### NbNO (I4_1md): adjusting pressure to reach a given minimum direct gap

We looked for the pressure that brings the minimum direct gap of NbNO (I4_1md) to 2.241 eV (tolerance 0.004 eV), calculating with G0W0@PBEsol in VASP. All structures were relaxed with PBE before these calculations. We can carry out calculations at 0, 4, 8 and 16 GPa, and at no other settings.

The run at 16 GPa comes out at 2.187 eV.
Starting from an extreme setting gave a value below the target. That leaves only the settings on one side, and 4 GPa comes next, at 2.258 eV.
A straight line through the last two runs reaches the target at about 6.9 GPa. The nearest available setting is 8 GPa, which gives 2.239 eV.
That falls within the tolerance, which ends the search after three runs.

The runs described above are listed below in the order in which they were carried out.

```
pressure (GPa)  minimum direct gap (eV)
16                                2.187
4                                 2.258
8                                 2.239
```